The search covers 11 crystals that contain bismuth. The goal is a minimum direct gap of 1.8 eV within 0.1 eV, calculated for each candidate in turn with vdW-DF-C09 in SIESTA.

Earlier calculations give the formation energy for every candidate. We collect these values in the following table.

```
candidate     structure  formation energy (eV/atom)
GeBi2Te3Se          R3m                       -0.25
BiFeO3              R3c                       -1.46
Ba2TaBiO6           R-3                       -2.95
Bi2Sb2Te3Se3         Cm                       -0.24
YBi2SbS6             Cm                       -0.97
Ca2TaBiO6        P2_1/c                       -2.72
InBiTeSe2           R3m                       -0.38
LiBiS2             Amm2                       -0.77
Ba2BiSbO6           R-3                       -2.34
Bi2Se3             R-3m                       -0.42
ScAlBi2O6            R3                       -2.31
```

Earlier results for crystals that contain bismuth show that a higher formation energy mostly goes with a smaller minimum direct gap. We use this to choose the next candidate. First you compute Ba2BiSbO6 and get 2.3 eV. That is too high, so the next candidate has a higher formation energy: BiFeO3, with -1.46 eV/atom. It gives 0.7 eV. A linear estimate from the last two results points to a formation energy near -2.06 eV/atom. The closest remaining candidate is ScAlBi2O6 (-2.31 eV/atom), which yields 1.7 eV. That matches the target of 1.8 eV, and the search ends after three runs.